We sought the biaxial strain in the (0001) plane at which the maximum zone-centre phonon frequency without LO shift of SrRu2O6 (P-31m) reaches 678 cm⁻¹, within 1 cm⁻¹, using LDA calculations in SIESTA 5.4.2. Runs can be carried out only at -4.5, -3, -1.5 and 0 %, with no intermediate settings.

The search starts at -4.5 % with a result of 656 cm⁻¹. With the first run placed at one end of the range of settings and its result too low, all remaining candidates lie on a single side. Among them, -3 % comes next, and it gives 663 cm⁻¹. The linear estimate based on the last two runs is about +0.2 %, and the closest setting that can be used, 0 %, gives 679 cm⁻¹. The result lies close enough to 678 cm⁻¹ to fall within the tolerance, and no further runs are needed.